Which strain along [0001] under uniaxial stress gives WS2 (R3m) a volume per atom of 17.85 Å³, within 0.02 Å³? Runs with MACE-MPA-0+D3(BJ) in MACE 0.3.16 settle the question. Calculations are available only at the following settings: -1, 0, +1 and +2 %.

The run at 0 % comes first and gives 17.67 Å³. It is known that stretching a crystal usually gives it more volume. As the value is too low, the search moves to +2 % and obtains 18.00 Å³. A straight line through the two latest runs gives about +1.1 %. Rounded to the nearest setting, +1 %, the run yields 17.84 Å³. The result meets the target of 17.85 Å³ within the tolerance, so no further run is needed. The search took three runs.